How we set the volume per atom of TiNbN2 (P4/mmm) by changing the share of N replaced by C

What we set out to find was the share of N replaced by C that brought the volume per atom of TiNbN2 (P4/mmm) to 10.34 Å³ within 0.03 Å³, using PBEsol calculations in GPAW. Only the settings 0, 25, 50, 75 and 100 % are admissible for the calculations.

At 50 %, the starting point, the calculation gave 10.23 Å³. Since the result was too low and one run said nothing about the direction, the next run went at 75 %. It came out at 10.34 Å³. This was close enough to 10.34 Å³, so no further runs were needed.